This section determines, by calculation with PBEsol in VASP, the biaxial strain in the (0001) plane that gives Ga3InO6 (R3) a minimum direct gap of 2.02 eV to within 0.02 eV. At settings other than -2, -1, 0, +1 and +2 %, no runs could be done.

The first run, at −1 %, gives 2.33 eV. The value lies above the target. To establish the direction of change, a further run is made at −2 %, which yields 2.39 eV. The change moved the result away from the target, so the setting is taken to the other side, to +1 %. This gives 2.14 eV. A straight line through the last two runs reaches the target at about +2.4 %. The nearest available setting is +2 %, which gives 2.01 eV. The deviation from the target is now within the tolerance, and the search is concluded.